The task is to find, among 9 crystals of three elements, one whose formation energy is −2.0049 eV/atom, within 0.0300 eV/atom. I calculate candidates one by one with PBE in VASP 6.6.1. For each candidate, the mean atomic mass is already known. The table gives it.

```json
[
  {"candidate": "TiFeSn3", "structure": "Cmce", "mean atomic mass (u)": 91.97},
  {"candidate": "Mn3FeP4", "structure": "Pm", "mean atomic mass (u)": 43.07},
  {"candidate": "Mn5Pd15B", "structure": "P4mm", "mean atomic mass (u)": 89.61},
  {"candidate": "In6AsP5", "structure": "C222", "mean atomic mass (u)": 76.56},
  {"candidate": "TiRuO4", "structure": "P-42_1m", "mean atomic mass (u)": 35.49},
  {"candidate": "CoCuSn2", "structure": "Pmn2_1", "mean atomic mass (u)": 89.97},
  {"candidate": "NiIr2Sn2", "structure": "I4_1/amd", "mean atomic mass (u)": 136.11},
  {"candidate": "FeCoPd", "structure": "P3m1", "mean atomic mass (u)": 73.73},
  {"candidate": "In2BN3", "structure": "Cmc2_1", "mean atomic mass (u)": 47.08}
]
```

For crystals of three elements, earlier results show the mean atomic mass and the formation energy mostly rising together. I use this to pick the next candidate.

For CoCuSn2, the first candidate, the formation energy comes out at 0.0345 eV/atom. Too high, so I move to a lower mean atomic mass. TiRuO4 has 35.49 u and comes out at −1.9953 eV/atom. It falls within the tolerance, so this crystal is the one, found after two runs.